## Selecting from crystals of space group Cmcm by maximum atomic spin moment

This search aimed to find, among 13 crystals of space group Cmcm, one whose maximum atomic spin moment came within 0.2 μB of 7.0 μB. Each candidate was calculated in turn with PBE+U using VASP 6.6.1. The volume per atom of each candidate was already known from earlier calculations and is listed below.

| candidate | volume per atom (Å³) |
|---|---|
| Na4CoAuO5 | 13.51 |
| RbMnPbF7 | 16.38 |
| Cr2HgO5 | 14.64 |
| GdNi5As3 | 14.72 |
| SrMn2Sn2O7 | 17.73 |
| CaLiVO4 | 13.23 |
| EuRu2BP | 15.89 |
| ZrCr2O5 | 12.47 |
| CrCu2OF4 | 13.26 |
| TiMnCoO4 | 12.40 |
| MnSO4 | 12.66 |
| GdY2Ge4 | 22.60 |
| GaTlNi2O5 | 12.58 |

The choice was guided by earlier results for crystals of space group Cmcm, in which a larger volume per atom mostly went with a larger maximum atomic spin moment. The calculation for Na4CoAuO5, the first candidate, gave 3.0 μB. This was too low, so a crystal with a larger volume per atom was tried next: SrMn2Sn2O7, with a volume per atom of 17.73 Å³. It gave 4.6 μB. As the result lay below the target, GdY2Ge4 was taken next for its larger volume per atom of 22.60 Å³, and it gave 6.9 μB. This crystal met the target within the tolerance, which concluded the search after three runs.